**Finding the biaxial strain in the (010) plane at which WMo3Te6S2 (Imm2) reaches a chosen minimum direct gap**

The aim here is to find the biaxial strain in the (010) plane at which the minimum direct gap of WMo3Te6S2 (Imm2) reaches 0.49 eV, within 0.01 eV. This is done with calculations using r2SCAN+rVV10 in VASP. Calculations can only be carried out at the following settings: 0, +0.5, +1 and +1.5 %.

The first run, at 0 %, gives 0.64 eV. Since the first result was too high and it came from the setting at the very end of the range, the search had to move in the only direction left. This led to +0.5 %, which gave 0.59 eV.

A linear estimate from the last two runs gives about +1.50 %. The next run is therefore made at +1.5 %, the nearest available setting, and gives 0.50 eV. With this value inside the tolerance, the search is finished.